The task is to find the biaxial strain in the (001) plane at which Ge2BiSb3Te8 (Pm) has a strain normal to the plane of 2.29 %, within 0.20 %. For this, calculations are made with rev-vdW-DF2 in VASP. Runs are restricted to a fixed set of settings, namely -2, -1, +1 and +2 %.

First, the calculation is run at +1 %, giving −1.08 %.
So far the result is too low. It is known that a crystal that is stretched in a plane usually gets thinner across it. Accordingly, −1 % is tried next, and 1.15 % is obtained.
The next setting is found with a straight line through the last two runs, which meets the target at about −2.0 %. At −2 %, the nearest setting available, a value of 2.33 % is obtained.
The target is therefore met within the tolerance, and the search ends here after three runs.